A search among crystals of space group C2/c for a wanted formation energy

We seek, among 9 crystals of space group C2/c, a crystal with a formation energy of -2.950 eV/atom. A deviation of 0.060 eV/atom is accepted. Each candidate is calculated separately with PET-MAD-S 1.6+D3(BJ), using UPET. The mean nearest-neighbour distance of each candidate is known from earlier calculations. The values are listed below.

| candidate | mean nearest-neighbour distance (Å) |
|---|---|
| BiSbN2F2 | 2.07 |
| AuSbS3 | 2.43 |
| LiSbS2 | 2.50 |
| YAuS3 | 2.45 |
| CaC2 | 1.69 |
| Sc3InN4 | 2.23 |
| Rb2KF3 | 2.71 |
| BiAsN2F2 | 1.81 |
| BaTiS4 | 2.33 |

Earlier results suggest a rule that holds for crystals of space group C2/c. Where the mean nearest-neighbour distance is larger, the formation energy is mostly lower. We follow this rule in choosing candidates.

The starting candidate is BiAsN2F2. The value obtained is -0.732 eV/atom. This is too high. The next candidate should have a larger mean nearest-neighbour distance. We take Rb2KF3, with a mean nearest-neighbour distance of 2.71 Å. It gives -2.965 eV/atom. The result matches the target of -2.950 eV/atom. This crystal is the one sought.